We want the strain normal to the plane of TiSe2 (CdI2 type) to equal -0.331 %, within 0.060 %. The setting we vary is the biaxial strain in the (0001) plane. Each run is a vdW-DF-cx calculation in SIESTA. Keep in mind that only a few settings are available. They are -1, -0.5, +0.5 and +1 %.

We begin at -0.5 %. The first run gives 0.311 %. The current value is too high. Here the physics helps, since a crystal that is stretched in a plane usually gets thinner across it. The next setting is therefore +0.5 %. It gives -0.307 %. This result is within the tolerance. No more runs are needed.